**Biaxial strain in the (0001) plane as a control on the density of ZnCd2HgS4 (P3m1)**

For ZnCd2HgS4 (P3m1), the question is which biaxial strain in the (0001) plane yields a density of 5.370 g/cm³ within 0.010 g/cm³. Calculations with PBE+D3(BJ), carried out in CP2K, provide the answer. It should be kept in mind that the calculations were restricted to -1.6, -0.8, 0, +0.8 and +1.6 %.

We begin at 0 %, where the calculation yields 5.323 g/cm³. The current value is too low, and the physics offers a clear guide here: stretching a crystal usually lowers its density. Following this, the search turns to −1.6 %, where the value is 5.427 g/cm³. A straight line through the last two runs reaches the target at about −0.72 %. The nearest available setting is −0.8 %, which gives 5.374 g/cm³. With the result now inside the tolerance, the search ends. It required three runs in all.